Question: which of 13 crystals with the half-Heusler structure has an effective electron mass of 2.6 mₑ, within 0.1 mₑ? The effective electron mass is calculated with r2SCAN in GPAW 26.7.0, one candidate at a time. Earlier calculations give the minimum direct gap of each candidate:

| candidate | minimum direct gap (eV) |
|---|---|
| YNiBi | 1.0 |
| TiCoBi | 1.8 |
| YNiSb | 1.3 |
| TiCoSb | 1.9 |
| LiZnP | 2.2 |
| TiCoAs | 2.2 |
| CaMgGe | 1.5 |
| ScNiAs | 1.4 |
| HfNiGe | 1.6 |
| ZrPtGe | 2.1 |
| ZrCoBi | 1.9 |
| HfCoBi | 1.7 |
| ZrCoP | 2.3 |

In earlier results for crystals with the half-Heusler structure, minimum direct gaps and effective electron masses mostly rise together. A larger minimum direct gap thus suggests a larger effective electron mass.

1. First candidate: TiCoBi, with 2.0 mₑ.
2. The result is below the target. A larger minimum direct gap is needed, so ZrPtGe (2.1 eV) comes next and gives 1.1 mₑ.
3. Against the rule of thumb, the result for ZrPtGe lies further from the target. Minimum direct gap alone does not decide the outcome, and the search goes on. Since the value is too low, the next candidate has a larger minimum direct gap: ZrCoP, with 2.3 eV. Result: 2.5 mₑ.

That is the crystal we were looking for, found after three runs.